Calculations with MACE-MPA-0 in MACE 0.3.16 determine at which share of Ni replaced by Mn the formation energy of Fe2CoNi3Pt2 (C2/m) reaches -0.070 eV/atom within 0.004 eV/atom. The accessible settings are limited to 0, 33.3, 66.7 and 100 %.

Starting at 0 %, the result is -0.123 eV/atom. The first run used an extreme setting and gave a value below the target, so only settings on one side remain. The next is 33.3 %, which gives -0.122 eV/atom. The last step went the right way but not far enough, so the next run is at 66.7 %, further on. It gives -0.069 eV/atom. The target of -0.070 eV/atom is thus met within tolerance, after three runs. Between the runs, interpolation gives about 66.1 % for exactly -0.070 eV/atom.